It is to be determined at which pressure a density of 4.88 g/cm³ ± 0.02 g/cm³ is obtained for AlInAs2 (R3m). MACE-MPA-0 calculations are run in MACE for this. No settings other than 0, 2, 4 and 8 GPa are accessible for the runs.

The first run is made at 0 GPa, and 4.61 g/cm³ is obtained. It is known that pressure raises the density. With the current value too low, the search was therefore moved to 4 GPa, which gave 4.87 g/cm³. This result is accepted, as it falls within the tolerance of the target. The search required two runs.